Which of 11 crystals of space group Cmc2_1 that contain phosphorus has a volume per atom of 23.0 Å³, within 0.6 Å³? To find out, I calculated the volume per atom for one candidate at a time. I used SevenNet-l3i5 in SevenNet 0.13.0. The following table gives the mean atomic mass of each candidate, which is already known.

| candidate | mean atomic mass (u) |
|---|---|
| Al3As2P | 43.63 |
| Ga2InP3 | 57.86 |
| B3SbP2 | 36.02 |
| BaSrCdP2 | 79.86 |
| Si2P2O | 26.82 |
| MoP2 | 52.63 |
| BaSrZnP2 | 70.46 |
| BaSrCuP2 | 70.09 |
| WP2 | 81.93 |
| BaSrHgP2 | 97.50 |
| B3AsP2 | 28.22 |

Among crystals of space group Cmc2_1 that contain phosphorus, a higher mean atomic mass mostly goes with a larger volume per atom. This is known from earlier results. It helps us choose the next candidate. First, BaSrCuP2 is calculated. The result is 27.3 Å³. Since the value is too high, the search moves to a lower mean atomic mass. The next candidate is MoP2, with 52.63 u. It gives 14.9 Å³. I drew a straight line through the last two results. It meets the target at a mean atomic mass of roughly 64.04 u. Ga2InP3 is nearest to this, with 57.86 u, and gives 22.7 Å³. The target of 23.0 Å³ is met within the tolerance. The search over crystals took three runs.